The aim is to identify one of 13 crystals of space group Cm with a volume per atom of 32.57 Å³, accurate to 0.90 Å³, and PET-OMat-S calculations in UPET are carried out candidate by candidate.

The following table records the mean atomic mass, already known for every candidate.

\begin{tabular}{lr}
\hline
candidate & mean atomic mass (u) \\
\hline
HfTiV2Si8 & 46 \\
Ti3CrCN3 & 31 \\
Ge2BiSbTe5 & 124 \\
Al4Ga4SbN7 & 38 \\
Sc2Ge2Te4S & 86 \\
Pb7Te3Se3S & 150 \\
AlGaIn2As2P2 & 67 \\
Na4SiGeO6 & 24 \\
Al4SbP3 & 40 \\
Si2Ge3Sn3 & 79 \\
Au3SiSn3 & 139 \\
AlInB6N8 & 20 \\
Mg3Zn3Cd2O8 & 39 \\
\hline
\end{tabular}

Among crystals of space group Cm, earlier results indicate that a higher mean atomic mass mostly goes together with a larger volume per atom, which served as a guide in selecting the next candidate.

1. The search starts with Na4SiGeO6, for which the calculation gives 13.86 Å³.
2. Too low a result leads next to Ge2BiSbTe5, whose mean atomic mass of 124 u is higher, and the calculation gives 33.31 Å³.

This value matches the target of 32.57 Å³ within the tolerance, so this crystal is the one sought.